For Si (diamond), I searched for the strain along [111] under uniaxial stress that brings the maximum zone-centre phonon frequency without LO shift to 514.46 cm⁻¹ ± 0.50 cm⁻¹. All runs used PBEsol in GPAW. Only the settings -1, 0, +1 and +2 % are open to me for calculations.

I began with a run at 0 %, which gave 508.99 cm⁻¹. The value is below the target. To find the direction, I tried +2 %, which gave 505.23 cm⁻¹. The last step went the wrong way, so I ran −1 %, on the other side. It gave 514.62 cm⁻¹. At −1 % I obtained 514.62 cm⁻¹, which meets the target. In total I needed three runs. The exact target of 514.46 cm⁻¹ corresponds to roughly −0.97 %, interpolated between the runs.